Using VASP with PBE, runs at several values of the pressure are made until the lattice parameter c of HfSiO4 (P-3m1) is within 0.001 Å of 10.177 Å. Runs are available only at the following settings: 0, 0.5, 1 and 2 GPa.

Starting at 0.5 GPa, the calculation gives 10.182 Å. The value so far is too high. Since pressure usually shortens the lattice parameters, the next setting to try is 2 GPa, and it gives 10.168 Å. A linear estimate based on the last two runs suggests 1.04 GPa. Since 1 GPa is the nearest setting available, that is where the next run goes. It gives 10.177 Å. That is within the tolerance of the target, so the search ends after three runs in total.

Each run described above appears in the table below, in the order in which it was carried out.

```
pressure (GPa)   c (Å)
0.5             10.182
2               10.168
1               10.177
```